In this example we search for a value of the strain along [010] under uniaxial stress. At that value, the density of Si2GeN4 (P2_1/m) should be 4.004 g/cm³, give or take 0.005 g/cm³. We use PBEsol in the unnamed plane-wave code for every run. Only the following settings can be chosen for a run: -2, -1, 0, +1 and +2 %.

First we try 0 %. We obtain 3.958 g/cm³.

The current value is too low. Here the physics helps, since stretching a crystal usually lowers its density. The next setting is therefore -2 %. It gives 4.007 g/cm³. We have hit the target within the tolerance. The search is over.